This section determines the pressure at which TiNb (R-3m) has a mean nearest-neighbour distance of 2.88 Å, within 0.01 Å, using PET-OMat-S in UPET. Calculations can only be run at 0, 2.5, 5 and 10 GPa.

The first run, at 10 GPa, gives 2.84 Å. Because pressure usually brings the atoms closer together, a value that is too low calls for a move toward 2.5 GPa. The run there gives 2.91 Å. According to a straight line through the last two runs, about 5.7 GPa should meet the target. The run at 5 GPa, the closest setting, gives 2.88 Å. This lies within the tolerance, and the search ends here.